## Finding the thickness of a film with (110) faces at which ZnTe (zinc blende) reached a chosen ionisation energy

The task was to find the thickness of a film with (110) faces that brought the ionisation energy of ZnTe (zinc blende) to 5.680 eV, within 0.005 eV. Each run was an HSE06@PBE calculation done in GPAW 26.7.0. All structures had been relaxed with PBE before we ran the calculations described here. We could only run calculations at 6.6, 10.9, 15.3 and 19.7 Å, so we limited the search to these settings.

We began with a run at 19.7 Å, which gave 5.650 eV. We had started at one end of the range, and the result there was already too low. Because no setting lay further out on that side, the search could only continue in the other direction. The next run used 10.9 Å and returned 5.681 eV. That was close enough, and the search ended here.